Which of 14 crystals that contain tin has a bulk modulus of 40.6 GPa, within 6.0 GPa? The bulk modulus is calculated with PET-OMat-S in UPET for one candidate at a time.

Earlier calculations provide the mean nearest-neighbour distance for every candidate, as collected in the following table.

| candidate | structure | mean nearest-neighbour distance (Å) |
|---|---|---|
| NiAuSn8 | C222 | 2.76 |
| Rb2Sn4Br5Cl5 | Cm | 2.82 |
| CsRbSnCl6 | F-43m | 2.76 |
| AuRhSn2 | P-3m1 | 2.74 |
| CdCo2SnO6 | R3 | 1.97 |
| Ni3Pd3Sn2 | Pmm2 | 2.66 |
| MgGaInSnN4 | Pm | 2.04 |
| SnPbSe2 | R-3m | 3.05 |
| ScZnAlSnN4 | Pm | 2.00 |
| Cd3SnTe2S2 | P4/mmm | 2.88 |
| CuAg2Sn | Pmm2 | 2.87 |
| NiAgSn8 | C222 | 2.75 |
| Ti3SnC4 | P-43m | 2.08 |
| Ag12Sn3Sb | Pmm2 | 2.98 |

Earlier results for crystals that contain tin show that those with a larger mean nearest-neighbour distance mostly have a lower bulk modulus, which guides the choice among these candidates. To begin with, MgGaInSnN4 is calculated and yields 126.4 GPa. With the result above the target, Ni3Pd3Sn2 is chosen for its larger mean nearest-neighbour distance of 2.66 Å. It gives 151.7 GPa. For Ni3Pd3Sn2, the result moved away from the target, against the rule of thumb, so the mean nearest-neighbour distance is evidently not all that counts. The search goes on. Since the result is too high, the next candidate has a larger mean nearest-neighbour distance. This is SnPbSe2, at 3.05 Å, and it gives 46.0 GPa. Since this is within the tolerance of the target value, this crystal is the one that was looked for, found after three runs.